For Sb2Te3 (R-3m), the biaxial strain in the (0001) plane is sought at which the in-plane stress equals 0.7 GPa within a tolerance of 0.1 GPa. The calculations use PBE+D3(BJ) in VASP. At settings other than -2, -1, +1 and +2 %, no runs could be done.

The first run, at -2 %, gives -1.5 GPa. It is known that more stretching needs more tensile stress. With the current value too low, the search therefore moves to -1 %, where the result is -0.7 GPa. A straight line through the last two runs reaches the target at about +0.7 %. The nearest available setting is +1 %, which gives 0.7 GPa. This result is close enough to the target of 0.7 GPa, so the search stops here, after three runs in total.

The runs are summarized below in the order in which they were performed.

```
strain (%)  in-plane stress (GPa)
-2                           -1.5
-1                           -0.7
1                             0.7
```